**Biaxial strain in the (001) plane and the mean nearest-neighbour distance of AgAu2Pt3 (C2)**

Task: find the biaxial strain in the (001) plane at which AgAu2Pt3 (C2) has a mean nearest-neighbour distance of 2.7781 Å (tolerance 0.0001 Å). Method: PBEsol, in the unnamed plane-wave code. Only the settings -0.8, 0, +0.8 and +1.6 % are available for calculation.

First result, at 0 %, is 2.7763 Å. It is known that stretching a crystal usually moves its atoms apart. With the value too low, the search moves to +0.8 %, which gives 2.7781 Å. The target is 2.7781 Å, and this result is within the tolerance. Total: two runs.